The task is to find the pressure at which W (bcc) has a phonon-limited resistivity at 300 K of 4.37 μΩ cm. A deviation of 0.04 μΩ cm is allowed. Each run uses PBEsol in the unnamed plane-wave code. Settings in between cannot be run. The allowed settings are 0, 4, 8, 12 and 16 GPa.

The first run is at 0 GPa. It gives 5.17 μΩ cm. The first run sits at one end of the available settings. Its value is too high. Settings on one side remain to be tried. Next comes 8 GPa, with a result of 4.71 μΩ cm.

The last change helped, but not enough. We go on to 16 GPa, which gives 4.35 μΩ cm. This value is close enough to the target. No further runs are needed.